Among 10 crystals of space group P4/mmm, I search for an effective electron mass of 0.36 mₑ within 0.01 mₑ, using PBEsol in SIESTA 5.4.2 for one candidate after another.

From earlier calculations, I already have the band gap for every candidate:

```
candidate  band gap (eV)
BaHfSO2            1.916
CsCuICl            0.571
LaYAl2O6           3.074
HfPbSO2            1.324
HfSnPb2O6          2.364
RbKMg2F6           7.068
SrHfAl2O6          2.085
CaHfSO2            2.021
LuYAl2O6           2.885
La2ScAlO6          2.853
```

In earlier results for crystals of space group P4/mmm, the effective electron mass mostly rises with the band gap, so a larger band gap points to a larger effective electron mass. I picked candidates on that basis. For LuYAl2O6, the first candidate, I get 0.44 mₑ. To bring the value down, I pick CaHfSO2, with a smaller band gap (2.021 eV), and get 0.40 mₑ. The last two results, joined by a straight line, suggest a band gap of about 1.157 eV. I take HfPbSO2 (1.324 eV) as the nearest candidate left and get 0.16 mₑ. A straight line through the last two results puts the target at a band gap of about 1.905 eV. Of the remaining candidates, BaHfSO2 comes nearest (1.916 eV), and it gives 0.37 mₑ. It matches the target of 0.36 mₑ, so the search ends with this crystal.